Using r2SCAN in the unnamed plane-wave code, we calculate the phonon-limited resistivity at 300 K of 12 crystals of two elements one by one until one comes within 1.00 μΩ cm of 17.50 μΩ cm. From previous calculations, we already know the Fermi velocity of every candidate. They are listed below.

| candidate | structure | mean Fermi velocity (×10⁵ m/s) |
|---|---|---|
| V2Ga | I4/mmm | 2.878 |
| SnAs | I4mm | 14.003 |
| NbMo3 | Fm-3m | 7.091 |
| CuO | P4_2/mmc | 2.953 |
| V2In | I4/mmm | 3.804 |
| NiW3 | Cu3Au type | 5.504 |
| NiSn | NiAs type | 7.239 |
| VW | Cmmm | 4.974 |
| VMo2 | I4/mmm | 7.114 |
| Nb2Si | CdI2 type | 5.625 |
| Cu3Au | I4/mmm | 10.810 |
| Co2P | antifluorite | 5.654 |

For crystals of two elements, earlier results suggest that the Fermi velocity and the phonon-limited resistivity at 300 K tend to move in opposite directions: a higher Fermi velocity mostly means a lower phonon-limited resistivity at 300 K. That guides which candidate to try. The first candidate, Cu3Au, gives 2.63 μΩ cm. To bring the value up, we choose a crystal with a lower Fermi velocity, namely Nb2Si (5.625 ×10⁵ m/s). The result is 16.97 μΩ cm. The result falls inside the tolerance, so this crystal is the one we were after.